**Formation energy among crystals of space group R3**

The task is to find a crystal with a formation energy of -2.5989 eV/atom, within 0.1000 eV/atom, among 15 crystals of space group R3. The formation energy of each candidate is computed separately with PBE in SIESTA.

For all candidates, the mean atomic mass is available beforehand:

| candidate | mean atomic mass (u) |
|---|---|
| Ga3InO6 | 42 |
| Li2TaVO6 | 34 |
| Co6PdPtSi8 | 55 |
| PdPt3BiSb7 | 146 |
| YV3O6 | 34 |
| PdPt3Bi7Sb | 190 |
| Ru4Si3C | 63 |
| Ni4SiGe3 | 60 |
| LaRu2SbO6 | 56 |
| Ni3PdSi4 | 49 |
| LuAl6GaO12 | 30 |
| Ru4SiGe3 | 81 |
| Ru4Ge3C | 79 |
| Pd4Si3Ge | 73 |
| FeRuBi2O6 | 67 |

Among crystals of space group R3, a higher mean atomic mass mostly goes with a higher formation energy, according to earlier results. The search uses this rule.

A first calculation, for Ga3InO6, yields a formation energy of -1.6931 eV/atom. This result is too high. A crystal with a lower mean atomic mass is tried next. That is LuAl6GaO12, with a mean atomic mass of 30 u. It gives -2.9450 eV/atom. The result falls short of the target. We therefore choose Li2TaVO6, whose mean atomic mass is higher (34 u), and obtain -2.5627 eV/atom. This is the required crystal. The search took three runs.